# Which share of S replaced by Se gives LiGaS2 (I-42d) the right refractive index

The question here is at which share of S replaced by Se the refractive index of LiGaS2 (I-42d) reaches 2.287, within 0.008. We'll answer it with r2SCAN calculations in the unnamed plane-wave code. The runs are limited to 0, 25, 50, 75 and 100 %, with nothing in between.

Our first run is at 50 %, and it comes out at 2.229.

The value is below the target, but one run doesn't tell us which way to move. At 0 % we get 2.138.

If you draw a straight line through the last two points, it reaches the target near 82 %. So we go to 75 %, the closest available, and get 2.270.

Right direction, not enough. Next we try 100 %, further along, and get 2.309.

No available setting hits the target. The results for 75 % and 100 %, which are next to each other, lie on either side of 2.287, but both fall outside the tolerance. The closest is 75 %, with 2.270. Linear interpolation between them gives about 86 %.